Adjustment of biaxial strain in the (0001) plane toward a set volume per atom for ZrTiN2 (R-3m)

At which biaxial strain in the (0001) plane does the volume per atom of ZrTiN2 (R-3m) come to 10.740 Å³, within 0.030 Å³? This was answered with PBEsol calculations in VASP. Runs were possible only at -1.5, 0, +1.5 and +3 %.

Run 1 was made at 0 % and gave 10.567 Å³. The value so far was too low. Since stretching a crystal usually gives it more volume, the next run used +3 %, which gave 10.941 Å³. A straight line through the two latest runs gave about +1.4 % for the target, so the next run was at +1.5 %, the closest available. It gave 10.754 Å³. The tolerance was met at this point, and the search for 10.740 Å³ was complete.